The aim is the biaxial strain in the (11-20) plane at which InCo3SnS2 (R-3m) has a volume per atom of 15.55 Å³, to within 0.05 Å³. Calculations use rev-vdW-DF2 in CP2K 2026.2. Only the settings -1.5, 0, +1.5 and +3 % are available for calculation, and no values in between can be run.

First, 0 %: the run gives 15.86 Å³. It is known that stretching a crystal usually gives it more volume. Because the current value is too high, the next run used -1.5 % and obtained 15.53 Å³. That result is within the tolerance, and the search stops after two runs. Exactly 15.55 Å³ would fall near -1.41 %, interpolated from the runs.